The aim here is to find the strain along [0001] under uniaxial stress at which the maximum zone-centre phonon frequency without LO shift of Al2GaP3 (P3m1) reaches 439.78 cm⁻¹, within 0.80 cm⁻¹. The calculations use MACE-MPA-0 in MACE. The settings available for the runs were -1.6, -0.8, 0, +0.8 and +1.6 %, and no others.

The search begins at −1.6 %, with a result of 443.10 cm⁻¹. With the first run at an extreme setting and its value too high, every remaining setting lies on one side of it. Of these, we take 0 % next, and it gives 435.77 cm⁻¹. Drawing a straight line through the last two results, we expect the target at about −0.88 %. The nearest setting we can use is −0.8 %. It gives 439.57 cm⁻¹. Since the result now agrees with the target within the tolerance, no further runs are needed.